This part of the data set looks for a crystal among 9 crystals of space group P4/mmm whose formation energy is -2.122 eV/atom, to within 0.100 eV/atom. Candidates are calculated one after the other with r2SCAN in the unnamed plane-wave code.

Each candidate's mean atomic mass was already known, and these values are collected below.

```
candidate,mean atomic mass (u)
ZrAg,100
ZnCuPb2O4,76
Lu2Y2O,109
SrCaHf2O6,58
ZrHf2NbN4,75
Lu2Ga8Cu,88
Sr2SnPbO6,60
TiTaAl5W,68
Sr3MgO4,44
```

In earlier results for crystals of space group P4/mmm, a higher formation energy mostly appears together with a higher mean atomic mass, and the search used this relation to decide which candidates to calculate.

The search starts with ZnCuPb2O4, whose formation energy comes out at -0.971 eV/atom.

Since the value lies above the target, the search moves to a lower mean atomic mass and takes SrCaHf2O6 (58 u), which yields -3.545 eV/atom.

According to a linear estimate based on the last two results, a mean atomic mass of about 68 u should meet the target. Of the remaining candidates, TiTaAl5W lies closest at 68 u, and the calculation returns -0.252 eV/atom.

A straight line through the last two results puts the target at a mean atomic mass of about 62 u. Of the candidates left, Sr2SnPbO6 comes closest, with 60 u, and gives -2.123 eV/atom.

This crystal is the one that was looked for, and the search stopped here.